I want to know at which biaxial strain in the (0001) plane the band gap of LaCuO2 (R-3m) reaches 4.533 eV, within 0.010 eV. I answer this with DD-r2SCANH calculations in VASP 6.6.1. The crystal structures were relaxed beforehand with HSE06, not with the method used here. The available runs cover -2.4, -1.2, 0, +1.2 and +2.4 % and nothing in between.

My first calculation is at 0 %. It gives 4.595 eV. That is too high, and one run does not tell me which way to go, so I try +1.2 % next. It gives 4.531 eV. That is within the tolerance, so I ended the search here after two runs.